Using PBEsol in Quantum ESPRESSO 7.5, we calculate the surface energy of 11 films with (110) faces one after another until one reaches 0.424 J/m² within 0.080 J/m².

For each candidate, the mean nearest-neighbour distance is known from earlier calculations and appears in the table below.

<table>
<tr><th>candidate</th><th>crystal structure</th><th>film</th><th>mean nearest-neighbour distance (Å)</th></tr>
<tr><td>PtRu2(110)</td><td>C2/m</td><td>7.8 Å</td><td>2.540</td></tr>
<tr><td>Mg2Si(110)</td><td>antifluorite</td><td>8.9 Å</td><td>2.694</td></tr>
<tr><td>MnNi2Ge(110)</td><td>Heusler</td><td>4.0 Å</td><td>2.425</td></tr>
<tr><td>Ba2AgSb(110)</td><td>Heusler</td><td>11.6 Å</td><td>3.436</td></tr>
<tr><td>ZrHfO4(110)</td><td>I4_1/a</td><td>7.1 Å</td><td>2.008</td></tr>
<tr><td>BaCa(110)</td><td>CsCl type</td><td>16.4 Å</td><td>3.922</td></tr>
<tr><td>MoB4(110)</td><td>Immm</td><td>7.6 Å</td><td>1.823</td></tr>
<tr><td>CsKF2(110)</td><td>P4/mmm</td><td>5.7 Å</td><td>2.672</td></tr>
<tr><td>AlNiCuAg(110)</td><td>P4mm</td><td>8.2 Å</td><td>2.459</td></tr>
<tr><td>TiAlNiRu(110)</td><td>P4mm</td><td>8.6 Å</td><td>2.492</td></tr>
<tr><td>Sc2AlGaN4(110)</td><td>P4/mmm</td><td>10.8 Å</td><td>2.083</td></tr>
</table>

The choice follows a trend from earlier results for films with (110) faces: those with a larger mean nearest-neighbour distance mostly show a lower surface energy. A first calculation for TiAlNiRu(110) gives 2.106 J/m². The value exceeds the target, and we choose Ba2AgSb(110), whose mean nearest-neighbour distance is larger at 3.436 Å. It gives 0.494 J/m². The result identifies this crystal as the one sought.